Crystals of three elements with a prescribed mean nearest-neighbour distance

The question is which of 10 crystals of three elements has a mean nearest-neighbour distance of 1.954 Å, within 0.030 Å. The mean nearest-neighbour distance is calculated with MACE-MPA-0 in MACE, one candidate at a time.

Each candidate's mean atomic mass, known beforehand, is given below.

<table>
<tr><th>candidate</th><th>structure</th><th>mean atomic mass (u)</th></tr>
<tr><td>Ca2PdO3</td><td>Immm</td><td>39</td></tr>
<tr><td>LiGa2Au</td><td>Heusler</td><td>86</td></tr>
<tr><td>Hf2NbN3</td><td>Immm</td><td>82</td></tr>
<tr><td>Ba3Ca2Bi3</td><td>P-4m2</td><td>140</td></tr>
<tr><td>RbClO3</td><td>R3m</td><td>34</td></tr>
<tr><td>LaIr3Ge2</td><td>P6/mmm</td><td>143</td></tr>
<tr><td>NaAuCl2</td><td>P3m1</td><td>73</td></tr>
<tr><td>SrAl2Ge2</td><td>P-3m1</td><td>57</td></tr>
<tr><td>Ti3NbCo8</td><td>R3m</td><td>59</td></tr>
<tr><td>NdAlO3</td><td>R-3c</td><td>44</td></tr>
</table>

For crystals of three elements, earlier results show that a higher mean atomic mass mostly goes with a larger mean nearest-neighbour distance, and this guides the choice.

Starting with NaAuCl2, the result is 2.593 Å. Since the result lies above the target, the next candidate should have a lower mean atomic mass. The choice is RbClO3 (34 u), giving 1.816 Å. Drawn through the last two results, a straight line meets the target at a mean atomic mass of about 41 u. Nearest among those left is Ca2PdO3, at 39 u. It yields 2.110 Å. After three runs, the search closes without a match. The guiding rule and the data gathered point to a mean atomic mass between 34 u and 39 u, but none of the remaining candidates lies there. The nearest value obtained was that of RbClO3, at 1.816 Å.